Question: at what strain along [110] under uniaxial stress does the volume per atom of SnSO (P2_13) reach 16.36 Å³, within 0.01 Å³? I answered this with PBE calculations in the unnamed code. Only 0, +1, +2 and +3 % can be run, and nothing in between.

A first run at +3 % yields 16.44 Å³.

Current result: too high. Stretching a crystal usually gives it more volume, so the correction points one way, and +2 % is the next run. It gives 16.39 Å³.

From a linear estimate the target lies at about +1.4 %, so next is +1 %, the closest available. It gives 16.34 Å³.

The target of 16.36 Å³ falls between the results for +1 % and +2 %, which are adjacent settings, and both miss it by more than the tolerance. Best available: +1 %, giving 16.34 Å³. A straight line between the two reaches the target near +1.4 %.